### Finding the strain along [11-20] under uniaxial stress that gives InSe (P6_3/mmc) a desired band gap

The question here is at which strain along [11-20] under uniaxial stress the band gap of InSe (P6_3/mmc) reaches 0.28 eV, within 0.01 eV. Calculations with LDA in FLEUR are used to answer it. Before these calculations, all structures were relaxed with r2SCAN+D3(BJ). Calculations are available only at the following settings: -1, -0.5, 0, +0.5 and +1 %.

At −0.5 %, the first run gives 0.25 eV. The value is too low, and the direction to move is not yet known, so a second run follows at +0.5 %. It yields 0.18 eV. Drawing a straight line through the two most recent results, the target lies at roughly −0.93 %. At the nearest setting, −1 %, the result is 0.28 eV. With that, the target is met within the tolerance, and the search ends.